### Finding the pressure that gives Li4NbO4 (I4/m) a chosen volume per atom

For Li4NbO4 (I4/m), a volume per atom of 10.1 Å³ is targeted, with a tolerance of 0.1 Å³. The pressure is varied, and each setting is calculated with PBEsol in VASP 6.6.1. Only the settings 0, 4, 8, 12 and 16 GPa are accessible in the calculations.

The initial setting is 16 GPa. It gives 9.1 Å³. The last result was too low. The correction follows from the fact that pressure lowers the volume per atom. The next run was made at 12 GPa. This gave 9.4 Å³. A straight line through the last two runs reaches the target at about 2.7 GPa. The nearest available setting is 4 GPa, which gives 10.1 Å³. The result meets the target of 10.1 Å³ within the tolerance. No further run is needed, and the search ends after three runs.